At what biaxial strain in the (001) plane does the density of Co2SbAsS2 (P2_1) come to 6.764 g/cm³, within 0.020 g/cm³? To find out, calculations were run with PBE in VASP. Calculations are available only at the settings -1.6, -0.8, 0, +0.8 and +1.6 %.

The first run, at +0.8 %, gives 6.630 g/cm³. It is established that stretching a crystal usually lowers its density. Since the value so far is too low, the search moved to −0.8 %, where the calculation gave 6.806 g/cm³. With the target between the values found at −0.8 % and +0.8 %, the next setting is 0 %, between these two. The result is 6.718 g/cm³. No setting satisfies the tolerance in this case. The results for −0.8 % and 0 %, which are neighbours among the available settings, bracket the target of 6.764 g/cm³ without either coming close enough. The best of them is −0.8 %, with 6.806 g/cm³. On a straight line between the two results, the target corresponds to about −0.42 %.